This part looks for the biaxial strain in the (001) plane that gives Al2AsP (P-4m2) a volume per atom of 21.737 Å³, within 0.040 Å³. All runs use LDA in CP2K 2026.2. The workflow supports runs at 0, +1.5, +3 and +4.5 % and at no other settings.

The first run, at +1.5 %, gives 21.438 Å³.
So far the result is too low. We know that stretching a crystal usually gives it more volume, and that points the search toward +4.5 %. The run with +4.5 % gave 21.990 Å³.
A linear estimate based on the last two runs gives about +3.1 %. The closest available choice is +3 %, which yields 21.727 Å³.
This is close enough to the target of 21.737 Å³, and the search ends after three runs.

The table below lists every run from this section in the order it was carried out.

| strain (%) | volume per atom (Å³) |
|---|---|
| 1.5 | 21.438 |
| 4.5 | 21.990 |
| 3 | 21.727 |